### How I found the strain along [0001] under uniaxial stress for a chosen density in Sb (R-3m)

Here the goal is a density of 6.64 g/cm³ for Sb (R-3m), to within 0.01 g/cm³, by adjusting the strain along [0001] under uniaxial stress. I did the calculations with SCAN in VASP. Keep in mind that I can only compute at -2.4, -1.2, 0, +1.2 and +2.4 %.

First I tried 0 %. That gives 6.73 g/cm³. The result so far is too high, and stretching a crystal usually lowers its density. That points to +1.2 %, and the run there gave 6.68 g/cm³. The straight line through the last two results hits the target around +2.2 %. The closest setting is +2.4 %, and that gives 6.64 g/cm³. This is close enough to 6.64 g/cm³, so no further runs were needed.